The density of MoSiGe (I4mm) is to reach 7.448 g/cm³ within 0.010 g/cm³. The biaxial strain in the (001) plane needed is found by calculations with PET-OMat-S in UPET 0.3.1. Only the settings -0.75, 0, +0.75 and +1.5 % are available for runs.

First run at +1.5 % gives 7.355 g/cm³. Current value: too low. Because stretching a crystal usually lowers its density, the search moves to +0.75 % and obtains 7.446 g/cm³. That matches 7.448 g/cm³ within tolerance, and the search stops here, after two runs.